Aim: to find the share of Ga replaced by Al at which the lattice parameter a of Ga3As2P (P3m1) reaches 3.967 Å, within 0.001 Å. Method: PBEsol calculations in VASP 6.6.1. Calculations can be carried out at the following settings only: 0, 33.3, 66.7, 77.8 and 100 %.

The first run is made at 33.3 % and gives 3.955 Å. The value falls short of the target, and one run does not show which way to go, so 66.7 % is tried next. It gives 3.961 Å. Not far enough yet. The next setting, 77.8 %, lies further in the same direction and returns 3.963 Å. Estimate (straight line through the last two runs): about 100 %. Next run at 100 %, nearest available. Result: 3.967 Å. With this result inside the tolerance, the search is concluded.

The following table lists the runs in full, in the order in which they were done.

\begin{tabular}{lr}
\hline
share replaced (\%) & a (Å) \\
\hline
33.3 & 3.955 \\
66.7 & 3.961 \\
77.8 & 3.963 \\
100 & 3.967 \\
\hline
\end{tabular}